Question: at which biaxial strain in the (0001) plane does the density of Ga2TeSe (P3m1) reach 5.576 g/cm³, within 0.007 g/cm³? We answer it with calculations using LDA in VASP. The available settings are -0.8, 0, +0.8 and +1.6 %. There are no runs at any other setting.

The first run is at 0 % and gives 5.526 g/cm³. Current value: too low. The physics says that stretching a crystal usually lowers its density, so the next setting is -0.8 %, and it yields 5.580 g/cm³. This lies within the tolerance of the target, and the search is done. If we interpolate between runs, the value 5.576 g/cm³ falls at about -0.741 %.